Tuning the volume per atom of WSiSnO6 (R3) through the strain along [0001] under uniaxial stress

The question was what strain along [0001] under uniaxial stress brings the volume per atom of WSiSnO6 (R3) to 13.410 Å³, give or take 0.006 Å³. I searched for the answer with PBE in VASP 6.6.1. Any run I do has to be at one of 0, +0.5, +1 and +1.5 %, as no other settings are possible.

I began with 0 %, which gave 13.335 Å³.

The value so far was too low. Since stretching a crystal usually gives it more volume, I knew which side to go to, and the next run at +1 % gave 13.410 Å³. This is close enough to 13.410 Å³, and the search ended with that run.